Using PBE in Quantum ESPRESSO, I searched for the strain along [001] under uniaxial stress that brings the mean nearest-neighbour distance of Zr2Hf3N5 (C2/m) to 2.2458 Å, within 0.0010 Å. Runs can be done at -2.4, -1.6, -0.8 and 0 % and at no other setting.

My first run was at 0 %. It gave 2.2602 Å.

The value so far is too high. Since stretching a crystal usually moves its atoms apart, I moved to −1.6 %, which gave 2.2458 Å. Since this lies within the tolerance, no further runs were needed. The search took two runs in total.